On the thickness of a film with (110) faces required for a specified minimum direct gap in CdGeAs2 (I-42d)

The question considered here is which thickness of a film with (110) faces brings the minimum direct gap of CdGeAs2 (I-42d) to 0.804 eV, to within 0.020 eV. It is answered by calculations in GPAW with PBEsol. Runs were possible at 4.2, 8.4, 12.6 and 16.8 Å only, and the discussion below is confined to these settings.

At 16.8 Å, the initial calculation yields a value of 0.532 eV.

An extreme setting was chosen for the first run, and the result falls short of the target. Consequently the search is confined to one side of the range. The next run, at 8.4 Å, returns 0.800 eV.

This lies within the tolerance, and the search therefore ends after two runs.